### Tuning the volume per atom of Cd4TeSeS2 (Amm2) through the share of Cd replaced by Hg

The task is to determine the share of Cd replaced by Hg that brings the volume per atom of Cd4TeSeS2 (Amm2) to 29.147 Å³ ± 0.040 Å³, by calculations with r2SCAN in VASP. Calculations are available only at 0, 25, 50, 75 and 100 %.

A first calculation at 100 % yields 29.295 Å³. A value too high at the extreme setting leaves settings on one side only. Of these, 50 % comes next. Its result is 28.943 Å³. The last two runs, joined by a straight line, meet the target near 79 %. Of the available settings, 75 % is closest. It gives 29.142 Å³. This meets the tolerance. The search is complete.

All runs are collected in the following table, in chronological order.

```
share replaced (%)  volume per atom (Å³)
100                               29.295
50                                28.943
75                                29.142
```